We seek the pressure at which CdPbS2 (P4/mmm) attains a volume per atom of 23.894 Å³, within 0.100 Å³, using PBE calculations in GPAW 26.7.0. Calculations are, however, available only at 0, 1.5, 3 and 6 GPa, so the answer must be drawn from these settings alone.

We begin at 1.5 GPa, which gives 23.347 Å³. Because pressure lowers the volume per atom, a value that is too low indicates which side of the range to explore. The next run, at 0 GPa, yields 23.925 Å³. This agrees with the target of 23.894 Å³ to within the tolerance, and the search ends after two runs. By interpolation, the setting that gives precisely 23.894 Å³ is about 0.08 GPa.